Effect of biaxial strain in the (001) plane on the volume per atom of HfSnSe2S2 (Cm)

We want the biaxial strain in the (001) plane at which HfSnSe2S2 (Cm) has a volume per atom of 26.42 Å³, to within 0.05 Å³. The runs below use MACE-MPA-0 in MACE. Keep in mind that the calculations are available at 0, +0.8, +1.6 and +2.4 % and at no other settings.

At 0 %, the result is 25.78 Å³. The current value is too low, and stretching a crystal usually gives it more volume. This points to +1.6 % as the next setting. The run gives 26.42 Å³. That meets the target within the tolerance, which ends the search after two runs.